Minimum direct gap of Pb6SeS5 (C2/m) as a function of pressure

We look for the pressure at which Pb6SeS5 (C2/m) has a minimum direct gap of 0.330 eV, within 0.010 eV. The runs use TPSS in VASP. The set of settings for which results can be obtained is limited to 0, 1, 2 and 4 GPa.

First run: 0 GPa, result 0.434 eV. The first run lies at a limit of the range, and its result is too high. Only one direction is left. The run at 1 GPa gives 0.369 eV. A line through the last two points meets the target at about 1.6 GPa. The run at 2 GPa, the nearest setting, yields 0.306 eV. Result: no setting is within the tolerance. The target 0.330 eV is bracketed by the neighbours 1 GPa and 2 GPa, but both miss it. Closest: 2 GPa, with 0.306 eV. Linear estimate for the target: about 1.6 GPa.